We want the biaxial strain in the (001) plane at which Zr2HfGeO8 (I-4) has a band gap of 4.205 eV, to within 0.007 eV, and we find it with PBE calculations in GPAW. For the geometry, an earlier relaxation with PBEsol was used. Runs are possible at -1, -0.5, 0, +0.5 and +1 %, and at no other settings.

The search opens at -0.5 %, with a result of 4.278 eV.
The value is above the target, and it is not yet clear which way the setting should change. At -1 % the result is 4.308 eV.
A straight line through the last two runs reaches the target at about +0.72 %. The nearest available setting is +0.5 %, which gives 4.210 eV.
With this result inside the tolerance, the search is complete after three runs.